At what biaxial strain in the (0001) plane does the volume per atom of MoSeS (P-6m2) equal 18.026 Å³ to within 0.030 Å³? This is determined by LDA calculations in CP2K 2026.2. Only the settings -0.75, 0, +0.75 and +1.5 % can be computed.

A first calculation at 0 % returns 18.243 Å³.
Present result: too high. Relevant relation: stretching a crystal usually gives it more volume. Next setting: -0.75 %. Result at -0.75 %: 18.032 Å³.
With this result the target of 18.026 Å³ is reached within the tolerance, and the search stops.